Calculations in FLEUR with LDA are used here. They should find the strain along [11-20] under uniaxial stress at which NdIr3B2 (P6/mmm) reaches a maximum atomic spin moment of 3.216 μB, within 0.010 μB. The geometry was not relaxed here. That step used PBEsol beforehand. Each run must use one of the listed settings. These are -2.4, -1.2, 0, +1.2 and +2.4 %.

The search begins at 0 %, with a result of 3.259 μB. Too high, then. With one run, the direction is not yet clear. We try -1.2 % next and get 3.243 μB.

By a straight line through the last two points, the target lies at about -3.2 %. The run at -2.4 %, the nearest setting, gives 3.193 μB. No setting meets the tolerance. The target of 3.216 μB lies between the results for -2.4 % and -1.2 %, which are neighbours. Neither is close enough. The closest is -2.4 %, with 3.193 μB. A straight line between the two results reaches the target at about -1.8 %.